At which strain along [001] under uniaxial stress does the electronic permittivity of WSnO5 (Pmc2_1) reach 3.559, within 0.005? To answer this, calculations with r2SCAN in the unnamed plane-wave code are run at several settings. A run is possible at each of -2, -1, 0, +1 and +2 %, and these are the only settings we can use.

A first calculation at 0 % returns 3.582. Because the value exceeds the target and one point alone does not reveal the trend, we add a run at -2 %, which yields 3.626.

A linear estimate from the last two runs places the target at roughly +1.0 %, so the next run is at the nearest available setting, +1 %. It gives 3.557. This meets the target: at +1 % the result is 3.557, reached after three runs in all.